### Finding a wanted minimum optical phonon frequency among crystals of space group Pm that contain selenium

The task is to find, among 9 crystals of space group Pm that contain selenium, a crystal with a minimum optical phonon frequency of 38.0 cm⁻¹, within 1.0 cm⁻¹. Each candidate is calculated in turn with PBEsol in the unnamed code. Here is the mean nearest-neighbour distance of each candidate, as found in earlier calculations.

| candidate | mean nearest-neighbour distance (Å) |
|---|---|
| In4SeS3 | 2.5418 |
| Cd4Te2SeS | 2.6242 |
| Cd4TeSe2S | 2.6006 |
| Mg4TeSe2S | 2.5370 |
| Mg4Te3Se | 2.6817 |
| Zn4TeSe2S | 2.4048 |
| Ga4SeS3 | 2.3379 |
| Zn4Te3Se | 2.5355 |
| Al4SeS3 | 2.3190 |

In earlier results for crystals of space group Pm that contain selenium, mean nearest-neighbour distance and minimum optical phonon frequency mostly move in opposite directions: a larger mean nearest-neighbour distance tends to mean a lower minimum optical phonon frequency.

For Ga4SeS3, the first candidate, we obtain 58.4 cm⁻¹. With the result above the target, the next choice is Mg4TeSe2S, which has a larger mean nearest-neighbour distance of 2.5370 Å. Its result is 45.7 cm⁻¹. The last two results, joined by a straight line, call for a mean nearest-neighbour distance of about 2.6577 Å. We take Mg4Te3Se, the nearest remaining match at 2.6817 Å, and get 37.4 cm⁻¹. That matches the target of 38.0 cm⁻¹, so this is the crystal we were looking for, found after three runs.